The aim is to find the strain along [110] under uniaxial stress at which the uniaxial stress of LaNi2P2 (I4/mmm) reaches -3.58 GPa, within 0.30 GPa. This is determined with PBE calculations in VASP. Runs are available at -2, -1, +1 and +2 % and at no intermediate or further settings.

At +2 %, the first calculation gives 2.94 GPa. So far the result is too high. From physics, more stretching needs more tensile stress. Accordingly, +1 % was run next, and it gave 1.53 GPa. The straight line through the two most recent results crosses the target at about -2.6 %. At -2 %, the nearest setting available, the result is -3.48 GPa. The result is within the tolerance, which ends the search. In total, three runs were needed.